Problem: which of 15 sheets that contain selenium has an electron affinity of 5.149 eV, within 0.060 eV? We calculate the electron affinity one candidate at a time, with r2SCAN+rVV10 in VASP. The crystal structures were relaxed beforehand with PBE+D3(BJ). Before starting, we collect the band gap of each candidate. These results come from earlier calculations and appear in the table below.

\begin{tabular}{lrr}
\hline
candidate & form & band gap (eV) \\
\hline
GeSn2Se6 & single layer & 0.596 \\
Hf2TeSe3 & 2 layers & 0.149 \\
Bi2TeSe2 & single layer & 1.516 \\
Bi2Se3 & 2 layers & 0.732 \\
Hf2SeS3 & 2 layers & 1.085 \\
Ga2InSe2S & single layer & 2.326 \\
Bi2Sb2Te5Se & single layer & 0.950 \\
BiSbSe2I2 & 2 layers & 1.626 \\
ZrSe3 & single layer & 0.494 \\
BiSb3Te5Se & single layer & 0.869 \\
Zr2HfSe6 & 2 layers & 0.600 \\
Al2SeS & 2 layers & 1.972 \\
ZrSe2 & 2 layers & 0.557 \\
ZrSnSe2S2 & 2 layers & 0.000 \\
Ta2Se5 & 2 layers & 0.883 \\
\hline
\end{tabular}

Earlier results for sheets that contain selenium show a trend. Those with a larger band gap mostly have a smaller electron affinity. We use this to guide the choice.

A first calculation for Ga2InSe2S yields an electron affinity of 3.863 eV. The result falls short of the target. The next candidate should have a smaller band gap. We take Hf2SeS3, whose band gap is 1.085 eV, and obtain 5.155 eV. That is close enough to 5.149 eV. This crystal is our answer.